Screening crystals that contain gallium by effective electron mass

I searched 12 crystals that contain gallium for an effective electron mass of 0.363 mₑ, with a tolerance of 0.010 mₑ, calculating one candidate at a time with rev-vdW-DF2 in VASP.

Here is the band gap for each candidate, taken from earlier calculations:

```json
[
  {"candidate": "GaIn7S8", "structure": "Cm", "band gap (eV)": 0.588},
  {"candidate": "GaInS3", "structure": "Cmc2_1", "band gap (eV)": 1.521},
  {"candidate": "Ga2BiBr", "structure": "R3m", "band gap (eV)": 0.546},
  {"candidate": "AlGa4InN6", "structure": "P3m1", "band gap (eV)": 0.863},
  {"candidate": "GaIn3S4", "structure": "P3m1", "band gap (eV)": 0.650},
  {"candidate": "GaAlN2", "structure": "R3m", "band gap (eV)": 2.623},
  {"candidate": "Ga2Ge4O11", "structure": "P-1", "band gap (eV)": 1.746},
  {"candidate": "Ga2InSe3", "structure": "Cm", "band gap (eV)": 0.354},
  {"candidate": "GaB5P2N4", "structure": "Cm", "band gap (eV)": 0.743},
  {"candidate": "GaSe", "structure": "C2/m", "band gap (eV)": 0.507},
  {"candidate": "AlGa2BN4", "structure": "P-6m2", "band gap (eV)": 1.512},
  {"candidate": "AlGa2N3", "structure": "Cmcm", "band gap (eV)": 1.800}
]
```

For crystals that contain gallium, earlier results show that those with a larger band gap mostly have a larger effective electron mass, so I used that to guide the choice.

The first candidate is AlGa4InN6, and its effective electron mass comes out as 0.159 mₑ. The value is too low, so AlGa2BN4 is tried next for its larger band gap of 1.512 eV. It gives 0.320 mₑ. Linearly, the last two results point to a band gap of about 1.685 eV. The nearest remaining crystal is Ga2Ge4O11 with 1.746 eV. It comes out at 0.370 mₑ. This crystal is the one I was searching for.